# Worked example: tuning the density of TaS2 (R3m) through the pressure

Suppose we need TaS2 (R3m) with a density of 7.32 g/cm³, within 0.01 g/cm³. Which pressure achieves this? Calculations with rev-vdW-DF2 in VASP will tell. Calculations are available only at the following settings: 0, 0.5, 1 and 2 GPa.

At 0 GPa, the first result is 7.03 g/cm³. The value so far is too low. Because pressure raises the density, the next setting should lie on the side this indicates, so we try 0.5 GPa. It gives 7.11 g/cm³. Fitting a straight line to the last two results puts the target at roughly 1.81 GPa. Running at 2 GPa, the nearest setting, gives 7.32 g/cm³. The search ends at 2 GPa with 7.32 g/cm³, after three runs.

The table below lists every run described above, in the order in which it was made.

| pressure (GPa) | density (g/cm³) |
|---|---|
| 0 | 7.03 |
| 0.5 | 7.11 |
| 2 | 7.32 |